Selecting from bismuth-doped crystals by change in volume per atom

The target is a change in volume per atom of 0.9 %, within 0.2 %, among 10 bismuth-doped crystals. Each candidate is calculated separately with MACE-MPA-0 in MACE 0.3.16.

For each candidate, the distance to the site's neighbours is known from earlier calculations:

```
candidate   crystal structure                      defect  mean distance to neighbours (Å)
Ca3TeC                  Pm-3m  Bi-doped, cell of 35 atoms                           3.5309
Hf2TiVN4                 P2/m  Bi-doped, cell of 32 atoms                           2.3688
Si5Ge3SnC3               P3m1  Bi-doped, cell of 36 atoms                           2.6727
Mg3Zn2CdO6               P3m1  Bi-doped, cell of 36 atoms                           2.3322
TiSiC2                   P3m1  Bi-doped, cell of 36 atoms                           2.2486
GeSn                     P3m1  Bi-doped, cell of 24 atoms                           2.9105
Cd4TeSe3               P4/mmm  Bi-doped, cell of 32 atoms                           2.9962
Cu2ZnSnS4                 I-4  Bi-doped, cell of 40 atoms                           2.7186
PdPtS2                   Pmm2  Bi-doped, cell of 32 atoms                           2.7296
Al2CdS4                spinel  Bi-doped, cell of 28 atoms                           2.6426
```

Among bismuth-doped crystals, a larger distance to the site's neighbours mostly goes with lower values of change in volume per atom, according to earlier results. The search uses this.

1. The first candidate is Bi-doped Si5Ge3SnC3, with a change in volume per atom of 1.9 %.
2. This is above the target. A candidate with a larger distance to the site's neighbours should help, and Bi-doped GeSn has one, at 2.9105 Å. Its result is 0.9 %.

This crystal is the one looked for, found after two runs.